# Adjusting strain along [110] under uniaxial stress to reach a target minimum optical phonon frequency in SrB6 (Pm-3m)

This search looks for the strain along [110] under uniaxial stress that brings the minimum optical phonon frequency of SrB6 (Pm-3m) to 163.2 cm⁻¹ within 0.9 cm⁻¹. All runs use vdW-DF-C09 in SIESTA 5.4.2. For now, the runs are limited to the settings -2.4, -1.6, -0.8 and 0 %.

A first run at 0 % comes out at 168.7 cm⁻¹. Starting from an end setting gave a result that is too high. The search therefore proceeds in the one direction left open, to -1.6 %, where the result is 162.7 cm⁻¹. Here the result falls within the tolerance around the target 163.2 cm⁻¹, and the search ends.